# Search over strain along [010] under uniaxial stress for a target transverse strain of FeCoNi (Imm2)

I searched for the strain along [010] under uniaxial stress that gave FeCoNi (Imm2) a transverse strain of 0.204 % within 0.040 %, calculating each setting with PBEsol in the unnamed plane-wave code. Runs were possible at -1, -0.5, +0.5 and +1 % and at no other settings.

At +1 %, the first result was -0.384 %. With the result too low, I used the fact that a crystal that is stretched in one direction usually shrinks across it to pick the side of the next step. -0.5 % gave 0.204 %. Since that was close enough to 0.204 %, no further runs were needed.